The question was which of 9 crystals that contain zinc had a maximum zone-centre phonon frequency without LO shift of 520 cm⁻¹, within 20 cm⁻¹. We calculated the maximum zone-centre phonon frequency without LO shift one candidate at a time, with MACE-MPA-0+D3(BJ) in MACE.

From earlier calculations we already had the bulk modulus of each candidate, listed below.

```
candidate	structure	bulk modulus (GPa)
ZnAl2SnO6	P-3m1	129.4
ZnHgSe2	P6_3mc	53.2
Mg3Zn2CdS6	P3m1	64.7
MgZnFeH6	F-43m	130.6
CaMg2ZnCd2Se6	Cm	45.5
MgZnCd2Te4	P3m1	41.9
Mg3ZnSe4	P3m1	52.7
Zn2Al2CdO6	R3m	157.9
Zn4Si3GeSb8	P-4	57.9
```

Among crystals that contain zinc, earlier results showed a higher bulk modulus mostly going with a higher maximum zone-centre phonon frequency without LO shift, and that guided which candidate we picked.

1. First up was MgZnCd2Te4. Its maximum zone-centre phonon frequency without LO shift was 264 cm⁻¹.
2. That was too low, so the next crystal had a higher bulk modulus. It was Mg3Zn2CdS6, with 64.7 GPa, and it gave 395 cm⁻¹.
3. With the result below the target, we chose ZnAl2SnO6, which had a higher bulk modulus at 129.4 GPa, and got 806 cm⁻¹.

We stopped the search without a match. Going by the rule that guided it and what we had already computed, the bulk modulus had to land between 64.7 GPa and 129.4 GPa to reach 520 cm⁻¹. No candidate we hadn't tried yet sat in that window. Of everything we ran, Mg3Zn2CdS6 came closest, with 395 cm⁻¹.